Using tblite 0.8.0 with GFN1-xTB, a series of runs for WMo3Se7S (single layer) was made to locate the biaxial strain in its plane that gives a mean nearest-neighbour distance of 2.514 Å to within 0.001 Å. Only the settings -2, -1, 0, +1 and +2 % were accessible in the calculations.

Starting at +2 %, the calculation yields 2.537 Å. So far the result is too high, and stretching a crystal usually moves its atoms apart. The search therefore moves to +1 %, where the value is 2.529 Å.

Joining the last two runs by a straight line gives an estimate of about -0.9 %, and the closest setting that can be used, -1 %, gives 2.514 Å. This lies within the tolerance, so the search ends here.